Looking for the thickness of a film with (100) faces that puts the surface energy of VWN2 (Imm2) at 2.559 J/m² to within 0.004 J/m², using PBE calculations in VASP. The available settings are limited to 4.2, 5.7, 7.1 and 8.5 Å, and the answer must be sought among these.

Run 1 at 4.2 Å gives 2.747 J/m². Since the first run already used an extreme setting and its value was too high, the search can only move one way. 5.7 Å is next and gives 2.567 J/m². The last step went the right way but not far enough, so we went on to 7.1 Å. It gives 2.556 J/m². Good enough. At 7.1 Å the result is 2.556 J/m², so we stop here after three runs.